Among 12 crystals with the antifluorite structure, I looked for one with a maximum zone-centre phonon frequency without LO shift of 290 cm⁻¹, give or take 8 cm⁻¹. Each candidate was calculated separately with r2SCAN in the unnamed plane-wave code.

For each candidate, the bulk modulus is already available from earlier calculations:

| candidate | bulk modulus (GPa) |
|---|---|
| In2Pt | 108 |
| Ir2Sb | 218 |
| Al2Pt | 142 |
| Ga2Pt | 134 |
| Ga2Au | 86 |
| Co2P | 244 |
| Mg2Sn | 46 |
| Pt2Si | 230 |
| In2Cd | 41 |
| Mg2Si | 58 |
| Pd2Si | 175 |
| Zn2Ge | 74 |

What helps here is that, in earlier results for crystals with the antifluorite structure, a higher bulk modulus has mostly come with a higher maximum zone-centre phonon frequency without LO shift. So the bulk modulus can guide which one to check.

1. The first calculation is for In2Cd. It gives 117 cm⁻¹.
2. The value falls short, so the search moves to a higher bulk modulus. Pd2Si, with 175 GPa, comes out at 316 cm⁻¹.
3. The linear estimate from the last two results is a bulk modulus of about 157 GPa. Al2Pt comes closest among those left, with 142 GPa, and gives 297 cm⁻¹.

This crystal fits 290 cm⁻¹, which means the search is over after three runs.